# On the strain along [001] under uniaxial stress required for a given volume per atom of Li2MgZrO4 (I-4m2)

At what strain along [001] under uniaxial stress does the volume per atom of Li2MgZrO4 (I-4m2) reach 9.89 Å³, to within 0.01 Å³? This question is addressed here by calculations with r2SCAN in the unnamed plane-wave code. The set of settings at which calculations were possible is limited to -0.8, 0, +0.8 and +1.6 %.

The search begins at +1.6 %, where the value obtained is 10.02 Å³.
The value obtained so far is too high. Since stretching a crystal usually gives it more volume, the next run uses +0.8 %, which gives 9.97 Å³.
The last two results, joined by a straight line, indicate a setting of about −0.48 %. The next run uses the closest available value, −0.8 %, and gives 9.86 Å³.
A linear estimate from the last two runs places the target near −0.36 %. The closest setting that can be used is 0 %, and there the value is 9.91 Å³.
The search ends without a suitable setting. Although 9.89 Å³ lies between the results for −0.8 % and 0 %, which are adjacent among the available settings, both fall outside the tolerance. Of these, 0 % comes closest, giving 9.91 Å³, and a straight line between the two results would reach the target near −0.32 %.